This search covers 12 crystals of four elements. The aim is a maximum zone-centre phonon frequency without LO shift of 335.5 cm⁻¹, with a tolerance of 30.0 cm⁻¹, and the maximum zone-centre phonon frequency without LO shift is computed with SevenNet-l3i5 in SevenNet for one candidate at a time.

Previous calculations supply the volume per atom of each candidate. They are summarised in the following table.

```
candidate           volume per atom (Å³)
GaAuSO (P3m1)                     16.779
Eu2Sc2As2C (P-6m2)                23.827
RbAlSiO4 (P6_3)                   15.668
TaCu2BrN2 (P-6m2)                 13.329
ZrAl2PbO6 (I-42m)                 10.593
Hf2SiSnO8 (I-4m2)                 12.192
Sc2GaInS6 (R3)                    21.173
ZnHgTeSe (P3m1)                   30.068
Ba2TaCoO6 (P4/mmm)                13.818
YVSi2O8 (I-4m2)                   11.094
CoHgAsBr (P3m1)                   23.706
HfNbCrN3 (P3m1)                   10.475
```

Earlier results for crystals of four elements show that those with a larger volume per atom mostly have a lower maximum zone-centre phonon frequency without LO shift. We use this to guide the choice of candidates.

1. For the first candidate, TaCu2BrN2, the result is 442.6 cm⁻¹.
2. The result is above the target, which points to a crystal with a larger volume per atom. Next is RbAlSiO4 (15.668 Å³), giving 1058.6 cm⁻¹.
3. The result for RbAlSiO4 moved away from the target, against the rule of thumb, so the volume per atom is not all that counts. Since the value is too high, we picked ZnHgTeSe, which has a larger volume per atom of 30.068 Å³. The result is 180.4 cm⁻¹.
4. The target lies higher, so we went to a crystal with a smaller volume per atom: CoHgAsBr, at 23.706 Å³, which gives 272.0 cm⁻¹.
5. A linear estimate from the two most recent results gives a volume per atom of about 19.296 Å³. The nearest remaining crystal is Sc2GaInS6, with 21.173 Å³, and it gives 329.0 cm⁻¹.

This is within the tolerance, so this crystal is the one sought.